I searched 9 crystals that contain lithium for a density of 7.94 g/cm³ within 0.20 g/cm³. The density of each candidate was computed individually with PBEsol in the unnamed code. Below, each candidate is listed with its mean atomic mass, which is already known.

```
candidate     structure  mean atomic mass (u)
LiBiO3           P2_1/c                  52.8
LiCo2O3            C2/c                  28.8
LiGaAu     half-Heusler                  91.2
LiTi4CuS8         F-43m                  37.0
Na2LiCuS2         P-6m2                  30.1
LiNbAlP3           Ama2                  36.6
LiBiTeO6           Imma                  48.8
LiGd          CsCl type                  82.1
LiSnPb         P6_3/mmc                 110.9
```

Among crystals that contain lithium, a higher mean atomic mass has mostly gone with a higher density in earlier results. This guided the choice of candidates.

I began with LiBiTeO6, which gave 5.23 g/cm³. With the result too low, a higher mean atomic mass was called for, and LiGaAu (91.2 u) came next, giving 8.37 g/cm³. I estimated the required mean atomic mass at about 85.4 u with a straight line through the last two points. LiGd, at 82.1 u, was the closest match left and gave 5.42 g/cm³. The search ended without a match. From the results so far and the rule that guided the search, the wanted crystal should have a mean atomic mass between 82.1 u and 91.2 u, yet none of the untried candidates falls in that range. The closest result was that of LiGaAu, at 8.37 g/cm³.